The mean nearest-neighbour distance of FeAgO2 (Cmcm) as a function of strain along [100] under uniaxial stress

Using PET-OMat-S in UPET 0.3.1, we look for the strain along [100] under uniaxial stress at which FeAgO2 (Cmcm) reaches a mean nearest-neighbour distance of 2.0657 Å, allowing a deviation of 0.0006 Å. It is worth keeping in mind that the runs are limited to a fixed set of settings, namely 0, +1, +2 and +3 %.

The search begins at +2 %, where the value is 2.0574 Å.

The result is too low, but from one point we cannot yet see the direction. A second run at 0 % gives 2.0656 Å.

This agrees with the target within the tolerance, which concludes the search.